The question is which biaxial strain in the (110) plane brings the maximum zone-centre phonon frequency without LO shift of AuPd3 (Cu3Au type) to 212.4 cm⁻¹, within 1.0 cm⁻¹. Calculations with PET-OMAD-S in UPET 0.3.1 answer it. Runs are possible only at -2, -1, 0, +1 and +2 %.

First setting: +2 %. Result: 206.8 cm⁻¹. The first setting lay at the edge of the range. The resulting value was too low. The search could only continue in one direction. It continued with +1 %. The value there is 207.2 cm⁻¹. The value improved but still misses the target. The search moves on to -1 % and gets 215.2 cm⁻¹. A straight line through the last two runs reaches the target near -0.3 %. The nearest available setting is 0 %. It gives 209.2 cm⁻¹. No available setting hits 212.4 cm⁻¹ within the tolerance. The target lies between the results for -1 % and 0 %. The closest is -1 %, with 215.2 cm⁻¹. Interpolating linearly between -1 % and 0 % gives about -0.5 %.

The runs are collected below. They are listed in the order they were carried out.

| strain (%) | max. phonon at Γ, no LO shift (cm⁻¹) |
|---|---|
| 2 | 206.8 |
| 1 | 207.2 |
| -1 | 215.2 |
| 0 | 209.2 |